Finding the biaxial strain in the plane normal to [001] that gives W (bcc) a chosen energy above the undeformed crystal

Using r2SCAN in the unnamed code, we look for the biaxial strain in the plane normal to [001] that brings the energy above the undeformed crystal of W (bcc) to 6.3 meV/atom, within 2.0 meV/atom. Runs are available at -3, -2.5, -2, -1.5, -1 and -0.5 % and at no other setting, so the answer must be one of these.

Our first setting is -0.5 %. It gives 1.5 meV/atom. The last value is too low, and the energy rises as the crystal is deformed further. So we step to -1 %, where the calculation returns 6.1 meV/atom. That value lies close enough to the target, 6.3 meV/atom, and we stop after two runs.